Among 12 crystals that contain germanium, one is sought whose minimum direct gap equals 0.63 eV within 0.10 eV. Each candidate is calculated in turn with GFN1-xTB in tblite.

The table below lists the mean nearest-neighbour distance of each candidate, taken from earlier calculations.

```
candidate,structure,mean nearest-neighbour distance (Å)
ZrSi4GeN8,I-4,1.78
SiGe2,C2/m,2.46
SiGe,Pmna,2.44
Si3Ge2C5,P3m1,1.95
TiSi4GeN8,Pm,1.76
Si4GePbN8,Pm,1.81
SiGe,P-3m1,2.45
GeC,wurtzite,2.00
SiGe,Pmma,2.45
SiGe2,Cmcm,2.46
Si5Ge2PbC4,Pmm2,2.10
Si3Ge,C2/m,2.43
```

The choice is guided by earlier results for crystals that contain germanium, in which a larger mean nearest-neighbour distance was mostly accompanied by a smaller minimum direct gap.

The search begins with SiGe (P-3m1), and the calculation gives 0.48 eV. The value falls short of the target. The next choice is Si3Ge, which has a smaller mean nearest-neighbour distance of 2.43 Å, and the calculation gives 0.68 eV. Since this result is within the tolerance of the target value, the search among the candidates is complete.